Searching crystals of space group P6_3/mmc that contain oxygen for a target band gap

I ask which of 15 crystals of space group P6_3/mmc that contain oxygen has a band gap of 2.05 eV, within 0.10 eV, and calculate the band gap one candidate at a time with PBEsol in GPAW. For the crystal structures, I relied on a prior relaxation performed with PBE.

Below, the candidates are listed with their mean atomic mass, which is already known.

```
candidate  mean atomic mass (u)
MnInO3                    43.55
CuScO2                    35.12
ScZn4InO7                 41.02
Na2O                      20.66
Zn2In2O5                  48.93
AlGaO3                    28.94
YScO3                     36.37
LiNbO2                    32.96
InNiO3                    44.30
InFeO3                    43.73
InCoO3                    44.35
GaAuO2                    74.67
TlAuO2                   108.34
NaLiO                     15.31
LuGaO3                    58.54
```

Among crystals of space group P6_3/mmc that contain oxygen, a higher mean atomic mass has mostly gone with a smaller band gap in earlier results, and I rely on this to choose among the candidates.

The first candidate is YScO3, for which I obtain 3.07 eV.

The result exceeds the target. I therefore choose LuGaO3, whose mean atomic mass is higher at 58.54 u, and obtain 2.09 eV.

The calculation for LuGaO3 gives 2.09 eV and thus meets the target. In total, I needed two runs.